## Solution sheet: biaxial strain in the (110) plane and the mean nearest-neighbour distance of BaSrHf2O6 (Fm-3m)

At which biaxial strain in the (110) plane does the mean nearest-neighbour distance of BaSrHf2O6 (Fm-3m) reach 2.2634 Å, within 0.0008 Å? Calculations with MACE-MPA-0 in MACE answer this. The available settings are -0.8, 0, +0.8 and +1.6 %, and no others.

First run: 0 %. Result: 2.2595 Å. At this point the value is too low. The next setting follows from a known fact: stretching a crystal usually moves its atoms apart. So we take +1.6 %. This gives 2.2634 Å. The result is close enough to 2.2634 Å. The search ends after two runs.